The question was which of 11 crystals that contain bismuth reaches a Young's modulus of 125.4 GPa within 4.0 GPa, and we answered it by calculating one candidate at a time with MACE-MPA-0 in MACE.

From earlier calculations, the candidates have the following values of volume per atom.

| candidate | volume per atom (Å³) |
|---|---|
| NaZr2BiO6 (C2/m) | 17.797 |
| InBi (zinc blende) | 39.201 |
| InBiSbAs (R3m) | 28.305 |
| CuAuSnBi (P3m1) | 22.826 |
| Co3Bi2Te2 (C2/m) | 22.890 |
| Sr4Pd8BiSbAs4P2 (I4mm) | 21.026 |
| LiBiO3 (R3c) | 12.108 |
| LaGa2BiO6 (P-3m1) | 14.203 |
| Zr2GaBiTe2 (P-4m2) | 23.952 |
| BaMnBiP (I4/mmm) | 27.066 |
| LiCuBi2O6 (R32) | 13.335 |

In earlier results for crystals that contain bismuth, the Young's modulus was mostly lower where the volume per atom was larger. The search uses this as a guide.

The search began with Zr2GaBiTe2, with a result of 119.4 GPa.

The value is below the target, and the next candidate therefore has a smaller volume per atom. For CuAuSnBi, with 22.826 Å³, the result is 48.7 GPa.

Against the rule of thumb, CuAuSnBi took the value further from the target, which shows that the volume per atom alone does not decide the outcome. The search went on. Since the result is too low, we chose LiBiO3, whose volume per atom is smaller at 12.108 Å³, and obtained 124.9 GPa.

This is within the tolerance, so the crystal sought has been found after three runs.